We want the biaxial strain in the (001) plane at which ZrTi3Si4 (Pm) has a density of 4.66 g/cm³, give or take 0.01 g/cm³. I used PET-OMAD-S in UPET to find it. The settings available to me are 0, +1.2, +2.4 and +3.6 %, and nothing in between.

Starting at 0 %, I got 4.72 g/cm³. The current value is too high. The relevant fact here is that stretching a crystal usually lowers its density. Following it, the next setting is +1.2 %. That run gives 4.66 g/cm³. That is within the tolerance, so the search stops here.